### Finding the biaxial strain in the (100) plane that gives AlIn2N3 (Cmc2_1) a desired volume per atom

For AlIn2N3 (Cmc2_1), the biaxial strain in the (100) plane is sought at which its volume per atom comes to 13.992 Å³, within 0.020 Å³, by means of PBEsol+D3 calculations performed with SIESTA. Calculations are available only at 0, +0.75, +1.5 and +2.25 %, so the answer can be given only in terms of these settings.

The search begins at 0 %, where the calculation yields 13.625 Å³.

The present value is too low. Given that stretching a crystal usually gives it more volume, the appropriate step is towards +0.75 %, and the run at that setting returned 13.745 Å³.

From a straight line through the last two results, the target should be reached at about +2.29 %, and the run at the nearest available setting, +2.25 %, yields 14.005 Å³.

Since this agrees with the target of 13.992 Å³ within the tolerance, no further runs are needed.